### A target volume per atom among crystals of space group P3m1 that contain arsenic

The question is which of 10 crystals of space group P3m1 that contain arsenic has a volume per atom of 15.2 Å³ to within 0.6 Å³. The volume per atom is obtained candidate by candidate from optB86b-vdW calculations in VASP. What we know beforehand is the mean atomic mass of every candidate, listed here:

| candidate | mean atomic mass (u) |
|---|---|
| Cd2AsCl | 83.80 |
| AlIn2As3 | 80.23 |
| GaIn2AsP2 | 72.71 |
| Ga2In4Sb5As | 106.87 |
| Ga3AlAs4 | 66.98 |
| GaIn2AsN2 | 67.05 |
| AlInSbAs | 84.62 |
| B3BiAs2 | 65.21 |
| B3As2N | 32.71 |
| TaWMoAs3 | 114.25 |

To decide which candidate to try, we rely on earlier results for crystals of space group P3m1 that contain arsenic, in which those with a higher mean atomic mass mostly also have a larger volume per atom.

The first candidate is Cd2AsCl, whose volume per atom comes out at 29.5 Å³.

The value is too high. A lower mean atomic mass should help, so we take B3As2N, whose mean atomic mass is 32.71 u, and obtain 11.3 Å³.

The value is too low. A higher mean atomic mass should help, so we take B3BiAs2, whose mean atomic mass is 65.21 u, and obtain 16.1 Å³.

After three runs, the search stops without finding the crystal it was meant to find. The rule behind the search and the values obtained so far place the wanted mean atomic mass between 32.71 u and 65.21 u, but no remaining candidate has a mean atomic mass in that range. Of the crystals computed, B3BiAs2 came closest, with 16.1 Å³.